At which share of Zn replaced by Mg does the band gap of Zn3CdSe2S2 (Cmm2) reach 1.2 eV, within 0.1 eV? Calculations with PBEsol in Quantum ESPRESSO answer this. The calculations are limited to 0, 33.3, 66.7 and 100 %.

A first calculation at 100 % yields 2.1 eV. Since the first run was already at an end of the range and came out too high, all remaining settings lie on one side. 33.3 % is next and gives 1.5 eV. Continuing in the same direction to 0 % gives 1.2 eV, since the last step was not enough. That is within tolerance, so no further run is needed. The search took three runs.

The table lists every run above in order.

| share replaced (%) | band gap (eV) |
|---|---|
| 100 | 2.1 |
| 33.3 | 1.5 |
| 0 | 1.2 |